The question is which of 10 crystals of two elements has a mean nearest-neighbour distance of 2.74 Å, within 0.02 Å. The mean nearest-neighbour distance was calculated for one candidate at a time, with PET-MAD-S 1.6 in UPET 0.3.1.

The mean atomic mass is already known for all candidates:

```
candidate,structure,mean atomic mass (u)
Nb2S5,Pbam,49.44
Y2C,R-3m,63.27
TiSi2,Fddd,34.68
BiTe,P6_3/mmc,168.29
W4Mo,C2/m,166.26
NbMo3,Immm,95.19
AlNi,Pnma,42.84
HfBe2,P6/mmm,65.50
PtPb2,fluorite,203.16
GaPt,P2_13,132.40
```

Among crystals of two elements, a higher mean atomic mass has generally gone together with a larger mean nearest-neighbour distance in earlier results. The selection here is guided accordingly.

The calculation for HfBe2, the first candidate, gives 2.35 Å.

The value is too low. Moving to a higher mean atomic mass, the next candidate was W4Mo, with 166.26 u, and it gave 2.74 Å.

That matches the target of 2.74 Å, so this crystal is the one looked for.